Which biaxial strain in its plane brings the film height of PtSeS (single layer) to 2.58 Å, give or take 0.01 Å? Runs with PET-OMat-S in UPET settle it. The available runs cover -2, -1, 0, +1 and +2 % and nothing in between.

The search opens at 0 %, where the result is 2.54 Å. To see which way the value moves after a first result that is too low, we add a run at +2 % and obtain 2.45 Å. Treating the change between the last two runs as linear, we expect the target near -0.9 %. The run at -1 %, the nearest available, gives 2.58 Å. This lies close enough to the target to end the search.